**Finding the share of Sb replaced by As at which TiCoSb (half-Heusler) reaches a target lattice parameter a**

For TiCoSb (half-Heusler), I determine with PBEsol calculations in the unnamed plane-wave code the share of Sb replaced by As at which the lattice parameter a comes to 5.6120 Å within 0.0100 Å. The settings available to me were 0, 25, 50, 75 and 100 %, and I have no results in between.

The initial run at 100 % gives a value of 5.5377 Å.

My first result, obtained at one limit of the settings, was below the target. With only one direction left to explore, I ran 50 % next and obtained 5.6844 Å.

A straight line through the last two runs reaches the target at about 75 %. The nearest available setting is 75 %, which gives 5.6130 Å.

This is close enough to 5.6120 Å to meet the tolerance, and I stopped there.

The following table collects these runs in the order I made them.

| share replaced (%) | a (Å) |
|---|---|
| 100 | 5.5377 |
| 50 | 5.6844 |
| 75 | 5.6130 |